Which biaxial strain in the (0001) plane gives Cu2BiSb (P-6m2) a density of 9.41 g/cm³, to within 0.01 g/cm³? Calculations with PBE in Quantum ESPRESSO 7.5 are used to find out. Consider only -3, -2, -1 and 0 %, since runs at any other setting are not possible here.

Start with 0 %. The result is 9.15 g/cm³. With the value too low, the next setting is chosen on the side indicated by the fact that stretching a crystal usually lowers its density. This is -2 %, and the result is 9.31 g/cm³. Drawing a straight line through the last two results puts the target near -3.2 %. The closest setting available is -3 %. It gives 9.41 g/cm³. This lies within the tolerance, and the search ends.